# The electron affinity of films with (110) faces: a targeted screening

The electron affinity of 14 films with (110) faces is to be calculated with PBE in VASP 6.6.1, one candidate at a time, until one meets 4.733 eV within 0.090 eV. Earlier calculations provide the band gap for every candidate, as summarised below.

```
candidate      crystal structure                     film  band gap (eV)
AlCuS2(110)                I-42d                    5.7 Å            1.1
BaCaCl4(110)                   –  10 Å, Ca at the surface            4.4
GaInN2(110)                I-42d                    3.4 Å            1.4
ZnO(110)             zinc blende                    8.2 Å            1.2
Sn4PbTe5(110)             I4/mmm                    9.7 Å            0.4
SiC(110)             zinc blende          4.7 Å, H-capped            2.7
CaSO4(110)                 F-43m                    6.0 Å            5.1
B3P2N(110)                     –   10 Å, N at the surface            0.7
HfO2(110)               I4_1/amd                    4.2 Å            2.7
SiSnC2(110)                I-42d                    8.4 Å            0.3
InCuTe2(110)               I-42d                    6.7 Å            0.5
TlI(110)               rock salt                   10.1 Å            2.6
PbTe(110)              rock salt                   18.6 Å            0.8
LiInTe2(110)               I-42d                    6.9 Å            1.7
```

Previous results for films with (110) faces suggest that their electron affinity mostly falls as the band gap rises, being smaller where the band gap is larger. This relation guided which candidates were tried. We begin with GaInN2(110), which gives 4.125 eV. The result is below the target, so Sn4PbTe5(110), with a smaller band gap of 0.4 eV, is calculated next and gives 3.835 eV. The result for Sn4PbTe5(110) runs against the rule of thumb and away from the target, indicating that the band gap does not fully determine it. The search proceeds. To raise the result, we choose a crystal with a smaller band gap, SiSnC2(110) at 0.3 eV, which gives 4.691 eV. That places it within the tolerance, and the search concludes after three runs.